Which of 16 crystals that contain aluminium has a density of 4.094 g/cm³, within 0.200 g/cm³? The density is calculated with r2SCAN in VASP, one candidate at a time.

The following table gives the known mean atomic mass of every candidate.

| candidate | mean atomic mass (u) |
|---|---|
| Al4In2SbAs3P2 (Cm) | 62.17 |
| AlGa2In3N6 (Cm) | 49.58 |
| Al2GaInSb2As2 (Pm) | 78.98 |
| SrAlSn (P6_3/mmc) | 77.77 |
| AlCuPt2 (P4/mmm) | 120.17 |
| AlHO2 (Pa-3) | 15.00 |
| LaY5Al2O12 (Cm) | 41.47 |
| Al2In2AsP3 (R3m) | 56.43 |
| Al3GaCd2Se8 (C2) | 71.95 |
| AlGa5As6 (Cm) | 68.76 |
| Al4CoIr2 (R-3m) | 78.76 |
| Y3ScAl2N6 (Pmmm) | 37.47 |
| AlGa4Sb4As (Cm) | 86.78 |
| AlGa3P4 (Cm) | 45.01 |
| AlIn4As4P (Cm) | 81.69 |
| Al2GaIn2Sb4As (C2) | 91.53 |

Earlier results for crystals that contain aluminium show that those with a higher mean atomic mass mostly have a higher density. This guides the choice of candidates. The first candidate is AlGa4Sb4As. Its density comes out as 5.201 g/cm³. The last value is too high. Choosing a lower mean atomic mass leads to SrAlSn, with a mean atomic mass of 77.77 u, which gives 4.484 g/cm³. A straight line through the last two results puts the target at a mean atomic mass of about 72.87 u. Of the remaining candidates, Al3GaCd2Se8 comes nearest (71.95 u) and gives 4.587 g/cm³. Against the rule of thumb, Al3GaCd2Se8 lies further from the target than the previous candidate. Factors other than the mean atomic mass also play a part. The search continues. Since the value exceeds the target, we turn to a crystal with a lower mean atomic mass, AlGa5As6 (68.76 u). Its result is 5.014 g/cm³. The rule of thumb fails for AlGa5As6, whose result moved away from the target. The mean atomic mass is a guide, not a complete description, and further candidates are needed. A candidate with a lower mean atomic mass should bring the value down. The next one is Al4In2SbAs3P2, whose mean atomic mass is 62.17 u, and it gives 4.170 g/cm³. This crystal is the one sought, and the search ends.